**Poisson's ratio of KBr (rock salt) tuned by share of K replaced by Rb**

Calculations with PBEsol in VASP were used to find the share of K replaced by Rb that brought the Poisson's ratio of KBr (rock salt) to 0.2840, within 0.0005. Runs were possible only at 0, 25, 50, 75 and 100 %.

Started at 25 %. Result: 0.2798.
Too low. With only one point the direction was not known, so a second run followed at 75 %, giving 0.2854.
Target bracketed by 25 % and 75 %. Next run at 50 %, in between: 0.2828.
Neither 50 % nor 75 % gave a result within the tolerance, although the target of 0.2840 fell between them and no setting lay between the two. The nearest result was 0.2828, from 50 %. Interpolating linearly between them gave an estimate of about 62 %.